We look among 9 crystals with the rock-salt structure for one with a density of 10.8 g/cm³, within 0.2 g/cm³. Each candidate is calculated separately with PBE in VASP. As a guide we use the mean atomic mass, known for all candidates and listed below.

| candidate | mean atomic mass (u) |
|---|---|
| BaO | 76.66 |
| SmF | 84.68 |
| TlH | 102.69 |
| TmS | 100.50 |
| AuW | 190.41 |
| TaBr | 130.43 |
| NaPr | 81.95 |
| GeBr | 76.27 |
| CaHf | 109.28 |

Previous results for crystals with the rock-salt structure indicate that the density is mostly higher when the mean atomic mass is higher. That helps us choose among the candidates.

The first calculation, for BaO, gives 5.8 g/cm³. As the value falls short of the target, the next candidate is chosen with a higher mean atomic mass. This is TaBr (130.43 u), which yields 10.8 g/cm³. The search ends here, since this is the crystal we wanted.